Screening bismuth-doped crystals that contain sulfur by maximum gap near the Fermi level

This search covers 10 bismuth-doped crystals that contain sulfur. The goal is a maximum gap near the Fermi level of 0.290 eV, within 0.040 eV. Each candidate is calculated in turn with r2SCAN+D3(BJ) in the unnamed plane-wave code. Earlier calculations give the distance to the site's neighbours for every candidate. They are listed here.

```
candidate	crystal structure	defect	mean distance to neighbours (Å)
HfS3	P2_1/m	Bi-doped, cell of 32 atoms	2.93
Ga2TeS2	I4_1md	Bi-doped, cell of 40 atoms	2.70
BaAu2SnS4	C222_1	Bi-doped, cell of 32 atoms	2.66
GeS2	Ibam	Bi-doped, cell of 36 atoms	2.59
Sb2S3	C2/m	Bi-doped, cell of 30 atoms	2.99
In2S3	R-3c	Bi-doped, cell of 40 atoms	2.76
Ga3Se2S	P3m1	Bi-doped, cell of 36 atoms	2.65
Sb2AsS2	C2/m	Bi-doped, cell of 30 atoms	2.86
As2S3	P2_1/c	Bi-doped, cell of 40 atoms	2.58
CuInS2	I-42d	Bi-doped, cell of 32 atoms	2.78
```

Among bismuth-doped crystals that contain sulfur, a larger distance to the site's neighbours usually goes with a smaller maximum gap near the Fermi level. The search uses this to pick the next candidate.

1. For Bi-doped CuInS2, the first candidate, the maximum gap near the Fermi level is 0.373 eV.
2. This lies above the target. Next is Bi-doped Sb2AsS2, whose distance to the site's neighbours is larger, at 2.86 Å. Its result is 0.377 eV.
3. Bi-doped Sb2AsS2 did not follow the tendency. Its result is further from the target. The distance to the site's neighbours is not the whole story, and the search goes on. The next candidate, Bi-doped HfS3, has a larger distance to the site's neighbours (2.93 Å), as the last result was too high. It gives 0.316 eV.

The result is within the tolerance of the target. This crystal is the answer, found after three runs.